**Locating a target Debye temperature among crystals of space group P-3m1**

A Debye temperature of 611.39 K, to within 10.00 K, is the aim of a search among 10 crystals of space group P-3m1. Candidates are calculated one at a time with SevenNet-l3i5 in SevenNet. Values of the volume per atom, obtained in earlier calculations, are given for each candidate in the following table.

```
candidate   volume per atom (Å³)
ScGa2InO6                 11.644
Ba2CaTa3O9                13.753
Ce2SnO6                   12.924
ScGa2InSe6                26.207
CrMoN2                     9.474
Hf2TaC2N                  11.848
ScGa2InS6                 21.370
Pb3Te2S                   32.463
MnCrAs2                   16.328
Ge2SnTeSe2                25.962
```

Earlier results for crystals of space group P-3m1 show that a larger volume per atom mostly goes with a lower Debye temperature. This is used to guide the choice.

The first candidate is ScGa2InSe6, for which a Debye temperature of 156.53 K is obtained. The result falls short of the target, and a candidate with a smaller volume per atom is therefore chosen, namely CrMoN2 (9.474 Å³). It yields 613.80 K. This crystal is therefore the one sought, and the search is ended.